Let me now determine at which biaxial strain in the (10-10) plane the volume per atom of SiC (wurtzite) equals 10.8 Å³ to within 0.1 Å³. I calculate it with PBEsol, running GPAW. For this question I work with the settings -1.2, 0, +1.2 and +2.4 % only, because those are the ones at which a run can be done.

I begin at 0 %, which gives 10.4 Å³.

The current result is too low. I use the fact that stretching a crystal usually gives it more volume, so +2.4 % is the natural next step. It gives 10.8 Å³.

That is within the tolerance, so I stop here.